# A search over strain along [001] under uniaxial stress for a target uniaxial stress of BaTi2PbO6 (Pmm2)

Using PBEsol in SIESTA, we look for the strain along [001] under uniaxial stress at which the uniaxial stress of BaTi2PbO6 (Pmm2) comes to 0.781 GPa, with a tolerance of 0.200 GPa. For this question, the available settings are -2, -1, +1 and +2 %, and we cannot compute any values in between.

The search starts at +1 %, where the result is 0.490 GPa.

The current value is too low, and more stretching needs more tensile stress. The next setting is therefore +2 %. It returns 1.287 GPa.

The target of 0.781 GPa lies between the results for +1 % and +2 %, two neighbouring settings, but neither result falls within the tolerance. The closest is +1 %, with 0.490 GPa. A straight line between the two results reaches the target at about +1.4 %.